Birefringence of SrCa2As2 (P-3m1) as a function of biaxial strain in the (0001) plane

The aim was to find the biaxial strain in the (0001) plane that brings the birefringence of SrCa2As2 (P-3m1) to 0.133, within 0.002. I calculated it with PBEsol in Quantum ESPRESSO. My runs can be set up at -2.4, 0, +1.2 and +2.4 % and nowhere else.

A first calculation at 0 % gives 0.109.

Too low, but from one run alone I could not tell which way to move. A second run at +2.4 % gives 0.133. That result lies close enough to the target of 0.133, and the search stops after two runs.